Which of 13 crystals of space group R-3m has a phonon-limited resistivity at 300 K of 7 μΩ cm, within 1 μΩ cm? The phonon-limited resistivity at 300 K is calculated for one candidate at a time with r2SCAN in the unnamed code. Earlier calculations give the Drude plasma energy of every candidate. These values are collected in the following table.

```
candidate  Drude plasma energy (eV)
Sc2AsO                        4.058
HfTiN2                        7.099
TaSiC2                        5.856
LaHfN2                        5.274
Sc2GeSe                       2.447
AlAg                          8.034
Hf2AlC                        4.291
Pd                            6.112
HfNiSi4                       3.501
NiIr                          7.781
CoPtO2                        4.830
TiNiSi4                       3.255
Al2SbP                        6.410
```

Among crystals of space group R-3m, a higher Drude plasma energy has in earlier results mostly gone together with a lower phonon-limited resistivity at 300 K. The search draws on this tendency.

A first calculation for Pd gives a phonon-limited resistivity at 300 K of 17 μΩ cm.

The value lies above the target. A higher Drude plasma energy is called for, and HfTiN2, at 7.099 eV, gives 22 μΩ cm.

Contrary to the rule of thumb, HfTiN2 takes the result further from the target. Other factors besides the Drude plasma energy must play a part. We go on. Since the value is too high, the next candidate should have a higher Drude plasma energy. For AlAg (8.034 eV), the result is 7 μΩ cm.

This meets the target of 7 μΩ cm within the tolerance. The crystal sought has been found after three runs.